The task is to pick, from 12 crystals that contain zinc, a crystal with a Drude plasma energy of 5.204 eV within 0.200 eV. We calculate the Drude plasma energy with PBEsol in the unnamed code, one candidate at a time.

We begin from the volume per atom of each candidate, known from earlier calculations and shown in the table below.

| candidate | volume per atom (Å³) |
|---|---|
| SrZn3Ga (I4mm) | 19.570 |
| LaZn (CsCl type) | 25.097 |
| LaZnAl (P-6m2) | 22.948 |
| ZnCu (CsCl type) | 12.318 |
| Zn3In2 (R-3m) | 19.966 |
| CaZn3Ga (I4mm) | 18.277 |
| Y3Zn2Au (P4/mmm) | 21.945 |
| SrZnSi (P6_3/mmc) | 23.105 |
| ScZn (Fd-3m) | 17.933 |
| ZnAu (CsCl type) | 15.310 |
| TiZn3 (Fm-3m) | 14.147 |
| ZnCu (NiAs type) | 12.356 |

Earlier results for crystals that contain zinc show that those with a larger volume per atom mostly have a lower Drude plasma energy. This guides the choice of the next candidate. For ZnCu (CsCl type), the first candidate, the result is 9.762 eV. Since the result is too high, we move to SrZn3Ga, whose volume per atom of 19.570 Å³ is larger. Its result is 5.873 eV. The last two results, taken along a straight line, point to a volume per atom of about 20.818 Å³. Among those left, Zn3In2 with 19.966 Å³ is nearest, and it gives 8.133 eV. Here the rule of thumb fails: Zn3In2 lies further from the target, which shows that the volume per atom is not the only factor. Being above the target, this points to a larger volume per atom, so we try LaZn at 25.097 Å³. It yields 5.100 eV. This is the crystal that was sought, so the search ends here.